The target is a density of 11.702 g/cm³ for TaNbN2 (Amm2), with a tolerance of 0.007 g/cm³, and the setting to be varied is the strain along [100] under uniaxial stress. The calculations are done with PBE in VASP 6.6.1. It should be kept in mind that the runs are restricted to the settings -1, -0.5, 0, +0.5 and +1 %.

The search begins at +0.5 %, where the result is 11.633 g/cm³.

Stretching a crystal usually lowers its density, as is known from physics. With the current value too low, this fixes the side on which the next setting lies, and -0.5 % was therefore run. Its result was 11.702 g/cm³. This result lies close enough to the target, so no further runs are needed.